Using MACE-MPA-0 in MACE 0.3.16, we search for the biaxial strain in the (001) plane that gives PtSn4 (Ccce) a density of 8.86 g/cm³, within 0.02 g/cm³. At settings other than -2, -1, 0, +1 and +2 %, no runs could be done.

Starting at 0 % gives a value of 9.08 g/cm³.

Up to this point the value was too high. It is known that stretching a crystal usually lowers its density, so the search moved to +2 % and obtained 8.87 g/cm³.

The difference from the target is within the tolerance, and the search was complete after two runs.